Which of 12 crystals that contain lead has a transverse speed of sound of 4.267 km/s, within a tolerance of 0.100 km/s? To answer this, the transverse speed of sound is computed for each candidate in turn with GFN1-xTB in tblite 0.8.0.

Each candidate's mean atomic mass has been determined previously and is shown below.

| candidate | structure | mean atomic mass (u) |
|---|---|---|
| Si5PbC6 | P31m | 34.97 |
| SiGe6Pb | Amm2 | 83.88 |
| Si3Ge2PbC2 | Cmm2 | 57.59 |
| Ru3PbO8 | C2/m | 53.20 |
| CdPb5Se6 | C2/m | 135.19 |
| Si4PbC5 | Cm | 37.96 |
| Ge15Pb | P3m1 | 81.04 |
| Si3Ge2PbC2 | P3m1 | 57.59 |
| Si9Ge2PbC12 | P3m1 | 31.22 |
| Si5PbN8 | I-4 | 32.83 |
| Si2PbN4 | Imma | 45.63 |
| Si2PbN4 | P2_1/m | 45.63 |

Earlier results for crystals that contain lead show that those with a higher mean atomic mass mostly have a lower transverse speed of sound, and this tendency guides the choice of candidates.

1. Starting with Si5PbC6, the calculated transverse speed of sound amounts to 4.929 km/s.
2. As the result is too high, Ru3PbO8 is chosen next, its mean atomic mass of 53.20 u being higher. It produces 2.793 km/s.
3. The last two results, taken along a straight line, suggest a mean atomic mass near 40.62 u. Among those not yet calculated, Si4PbC5 comes closest at 37.96 u. Its result is 4.758 km/s.
4. Because this value is above the target, the next calculation concerns Si2PbN4 (Imma), whose mean atomic mass is higher, at 45.63 u. It returns 4.261 km/s.

With 4.261 km/s, Si2PbN4 (Imma) satisfies the target of 4.267 km/s, after four runs.